Finding the right thickness of a film with (11-20) faces for a chosen mean nearest-neighbour distance in FePd (R-3m)

The goal is a mean nearest-neighbour distance of 2.5764 Å for FePd (R-3m), give or take 0.0009 Å. The question is what thickness of a film with (11-20) faces gets there. We use MEAM calculations in LAMMPS to find out. Runs were possible at a fixed set of settings only. These were 4, 5.3, 6.7 and 8 Å.

We start at 4 Å. The result is 2.5312 Å.

With 5.3 Å, the value is 2.5760 Å. This setting comes next because the first run, at one end of the range, gave a value that was too low. Only one side was left to try. This is close enough to the target of 2.5764 Å. The search stops after two runs.